The question was at which biaxial strain in the plane normal to [001] SiC (P6_3mc) would have a volume per atom of 10.30 Å³, to within 0.05 Å³. Calculations with PBE in the unnamed plane-wave code were used to answer it. For this question, the available settings were -4.99, -4.49, -1.66, -1.54, -0.9 and 0 %, and each run used one of these values.

The first setting tried was -4.49 %, and the result was 9.67 Å³.
At this point the value was too low. From physics, stretching a crystal usually gives it more volume. Following this, -0.9 % was run next and gave 10.33 Å³.
This result was close enough to the target of 10.30 Å³, and the search was stopped after two runs.